To find which of 9 crystals of space group R3 that contain oxygen has a density of 5.8 g/cm³, within 0.1 g/cm³, we run r2SCAN calculations in the unnamed code on one candidate at a time. The mean atomic mass of every candidate is already known:

```
candidate	mean atomic mass (u)
Cd2GeSnO6	51.2
LaScAlGaO6	37.7
Pt3TeO6	80.9
Ni3TeO6	40.0
NaTi2BiO6	42.4
Sc2AlInO6	32.8
LuAl2GaO6	39.5
Pd3TeO6	54.3
Ga3InO6	42.0
```

Earlier results for crystals of space group R3 that contain oxygen show that those with a higher mean atomic mass mostly have a higher density. We use this to guide the choice.

We start with Ni3TeO6. Its density comes out as 6.4 g/cm³. This lies above the target. A crystal with a lower mean atomic mass comes next, namely Sc2AlInO6 (32.8 u), and the result is 4.9 g/cm³. A straight line through the last two results puts the target at a mean atomic mass of about 37.1 u. Of the crystals left, LaScAlGaO6 (37.7 u) comes nearest, and it gives 5.8 g/cm³. That is close enough to the target of 5.8 g/cm³, so this crystal is the answer.